## Matching a required density within a set of crystals that contain zinc

Among 16 crystals that contain zinc, the search looks for one with a density of 6.4 g/cm³, within 0.2 g/cm³. Each candidate is calculated separately with r2SCAN in VASP.

The known mean atomic mass of the candidates is as follows.

| candidate | structure | mean atomic mass (u) |
|---|---|---|
| ZnSnN2 | R3m | 53.03 |
| Zn5Ni4Ag | P4/mmm | 66.95 |
| LiZn | Cmmm | 36.16 |
| ZnHg2PbSe4 | R3m | 123.71 |
| ZnPbS2 | P4/mmm | 84.17 |
| ZnGa4CdSe8 | C2 | 77.75 |
| ZnSiSbAs | C2 | 72.54 |
| ZnS | P4_2/mnm | 48.72 |
| Zn2Cd2SnTe5 | Cm | 111.23 |
| HfZn3 | I4/mmm | 93.66 |
| Zn2Sn2SbP3 | C2 | 72.86 |
| ZnO | R3m | 40.69 |
| MgZnPbSe3 | P3m1 | 88.97 |
| Mg3Zn4Cd2Se9 | Cm | 70.56 |
| ZnPb2Te2Se | P3m1 | 135.66 |
| NaZnSb | P4/nmm | 70.04 |

Earlier results for crystals that contain zinc show that those with a higher mean atomic mass mostly have a higher density. The search uses this to choose the next candidate.

The search starts with Zn2Sn2SbP3, which gives 4.9 g/cm³. To raise the result, the search moves to a higher mean atomic mass, choosing HfZn3 (93.66 u). Its result is 9.8 g/cm³. The last two results define a straight line that meets the target at a mean atomic mass of about 79.23 u. The nearest remaining candidate, ZnGa4CdSe8 at 77.75 u, yields 5.1 g/cm³. The linear estimate from the last two results is a mean atomic mass of about 82.15 u. The closest remaining candidate is ZnPbS2, with 84.17 u. It gives 6.4 g/cm³. That is within the tolerance, which ends the search with this crystal.